# Volume per atom across crystals that contain yttrium: finding a crystal with a set value

The task is to find, among 11 crystals that contain yttrium, a crystal whose volume per atom is 14.57 Å³ within 0.40 Å³. Each candidate is computed in turn with PBE in Quantum ESPRESSO. The table gives the known mean atomic mass of the candidates.

| candidate | mean atomic mass (u) |
|---|---|
| LaY5O9 (Cm) | 48.5 |
| Y2AlGe2Sn (C2/m) | 78.1 |
| LuYGaN3 (Imm2) | 62.6 |
| YVO3 (P6_3/mmc) | 37.6 |
| YInPdO4 (I4mm) | 53.4 |
| YScAlInN4 (Pmm2) | 41.5 |
| Y2NbBiO7 (Imma) | 53.8 |
| Y3GaN4 (P3m1) | 49.1 |
| LuY3N4 (Pm-3m) | 62.2 |
| YAl2N3 (P-3m1) | 30.8 |
| Y3PbC (Pm-3m) | 97.2 |

To guide the choice, we use a trend from earlier results for crystals that contain yttrium: those with a higher mean atomic mass mostly have a larger volume per atom. We begin with YScAlInN4 and obtain 12.23 Å³. As the value falls short of the target, the next candidate should have a higher mean atomic mass. This is YInPdO4, at 53.4 u, which gives 12.88 Å³. From a linear estimate, the target corresponds to a mean atomic mass near 84.3 u. The closest remaining crystal is Y2AlGe2Sn, at 78.1 u, and its result is 22.25 Å³. Drawing a straight line through the last two points suggests a mean atomic mass of roughly 57.9 u. We take Y2NbBiO7, with 53.8 u, and obtain 14.11 Å³. Too low, then. Next is LuY3N4, whose mean atomic mass of 62.2 u is higher, and it yields 14.40 Å³. Here we have found the crystal in question, and no further run is needed.